**Selection among crystals that contain carbon by band gap**

Calculations with PBE0@PBE in GPAW are carried out on 15 crystals that contain carbon, one at a time, to find one with a band gap of 9.5 eV, within 0.2 eV. All calculations were performed on structures that had been relaxed beforehand with PBEsol. The following table lists the candidates and their known mean atomic mass.

```
candidate     structure  mean atomic mass (u)
Si5SnC6              Pm                 27.60
Si2CN4           P2_1/m                 17.74
CaCO3              R-3c                 20.02
SiCO4                Cc                 17.35
CsRb3Pd2C4           Cm                 65.02
Si2GeC            I-42d                 35.20
SiSn5C6            P31m                 57.81
CdCS3              R-3c                 44.12
ZrHfSi2C4            Cm                 46.74
Si2CN4             Aea2                 17.74
Ge2CO6               C2                 28.14
GeC         zinc blende                 42.32
SnC            wurtzite                 65.36
Ge5PbC6            P3m1                 53.53
CaCdC2O6            R-3                 27.25
```

Earlier results for crystals that contain carbon show that those with a higher mean atomic mass mostly have a smaller band gap. This relation is used to guide the choice of candidates.

The first candidate is Si2GeC, whose band gap comes out as 1.7 eV. Since the result falls short of the target, the next candidate should have a lower mean atomic mass. SiCO4, at 17.35 u, is selected and yields 9.6 eV. This crystal meets the criterion, and no further candidates need to be examined.